Calculations with HSE06@PBE in GPAW are run on one candidate at a time to find which of 13 films with (110) faces that contain sulfur has an electron affinity of 1.61 eV, within 0.10 eV. The geometries used were relaxed with PBEsol in advance.

The table sets out the band gap of every candidate, as known from earlier calculations.

| candidate | crystal structure | film | band gap (eV) |
|---|---|---|---|
| Cd5S3O2(110) | – | 10 Å, O at the surface | 1.643 |
| RuS2(110) | Pa-3 | 7.9 Å | 0.617 |
| Li2S(110) | antifluorite | 12.0 Å | 4.511 |
| Pb2SeS(110) | P4/mmm | 9.0 Å | 1.019 |
| Zr3Sn3Te2S10(110) | – | 8 Å, Te at the surface | 1.085 |
| Ba3Pb2S5(110) | – | 11 Å, Pb at the surface | 1.289 |
| InAgS2(110) | I-42d | 4.1 Å | 3.020 |
| LiGaS2(110) | Pna2_1 | 10.1 Å | 2.982 |
| AgGaS2(110) | I-42d | 12.0 Å | 2.747 |
| KInS2(110) | I-42d | 5.1 Å | 3.804 |
| HgS(110) | – | 10 Å, S at the surface | 1.293 |
| SrS(110) | – | 8 Å, Sr at the surface | 3.206 |
| GeSnSeS(110) | Pmc2_1 | 14.6 Å | 1.300 |

For films with (110) faces that contain sulfur, earlier data link a larger band gap to a smaller electron affinity in most cases, and this steers the selection.

Candidate one is LiGaS2(110): 3.00 eV.

That is too high. The next candidate has a larger band gap: KInS2(110) (3.804 eV), which gives 2.06 eV.

Drawing a straight line through the last two points gives a band gap of roughly 4.198 eV. Nearest among the rest is Li2S(110) (4.511 eV), yielding 1.59 eV.

The result is close enough to the target, and the search among crystals stops here.